The target is a maximum zone-centre phonon frequency without LO shift of 568.1 cm⁻¹, with a tolerance of 10.0 cm⁻¹, among 16 crystals of space group P3m1 that contain antimony. Each candidate is calculated in turn with LDA in SIESTA 5.4.2.

The table below lists the mean nearest-neighbour distance of each candidate, taken from earlier calculations.

\begin{tabular}{lr}
\hline
candidate & mean nearest-neighbour distance (Å) \\
\hline
GaGe2SbTe5 & 2.90 \\
GaInSbP & 2.54 \\
GaAlSb2 & 2.64 \\
Ca2SbI & 3.04 \\
GaSbAs2 & 2.53 \\
GaInSbAs & 2.60 \\
GaInSb2 & 2.68 \\
BSb & 2.24 \\
Ga2InSb3 & 2.66 \\
InAlSb2 & 2.69 \\
ScGaSb2 & 2.68 \\
AlGaSbAs & 2.50 \\
Al2InSb2As & 2.61 \\
MgZnSbI & 2.64 \\
GaBSbP & 2.14 \\
AlBSb2 & 2.38 \\
\hline
\end{tabular}

The choice of candidates follows a pattern seen in earlier results for crystals of space group P3m1 that contain antimony: a larger mean nearest-neighbour distance mostly comes with a lower maximum zone-centre phonon frequency without LO shift. For GaSbAs2, the first candidate, the result is 275.9 cm⁻¹. The result falls short of the target. Moving to a smaller mean nearest-neighbour distance, the next candidate is GaBSbP (2.14 Å), which gives 686.1 cm⁻¹. Following a straight line through the previous two results, a mean nearest-neighbour distance of about 2.25 Å should hit the target. The candidate nearest to that is BSb (2.24 Å), giving 573.5 cm⁻¹. This crystal is the one that was looked for, found after three runs.